For 13 films with (110) faces, the ionisation energy is computed candidate by candidate with LDA in SIESTA until one reaches 7.65 eV within 0.20 eV. Geometries were taken from a preceding PBEsol relaxation. Earlier calculations give the band gap of each candidate:

```
candidate,crystal structure,film,band gap (eV)
TlCuSe2(110),I-42d,8.3 Å,0.251
ScInN2(110),P4/mmm,9.1 Å,0.147
HfTiO4(110),I4_1/amd,7.1 Å,3.004
C(110),diamond,"7.5 Å, H-capped",2.883
ScN(110),rock salt,9.5 Å,0.300
HfTiSe4(110),I4_1/amd,12.5 Å,0.718
Mg2BeSi3N6(110),–,"10 Å, Be at the surface",2.648
SiO2(110),rutile,14.8 Å,3.751
Mg3BrF5(110),–,"10 Å, Br at the surface",0.859
BeTe(110),zinc blende,11.9 Å,1.720
TaNO(110),C2/m,3.7 Å,2.204
Cs2Ga2Br3Cl3(110),Fmm2,15.0 Å,0.941
RbAuO(110),I4/mmm,7.0 Å,1.673
```

The selection is guided by earlier results for films with (110) faces: in these, band gap and ionisation energy mostly increase together.

Starting with Mg2BeSi3N6(110), the ionisation energy is 6.54 eV. The value falls short of the target. SiO2(110), whose band gap is larger at 3.751 eV, is calculated next. It gives 8.21 eV. Assuming a straight line through the last two results, the target lies at a band gap of about 3.381 eV. HfTiO4(110) (3.004 eV) is closest and yields 7.67 eV. This crystal meets the criterion. The search ends after three runs.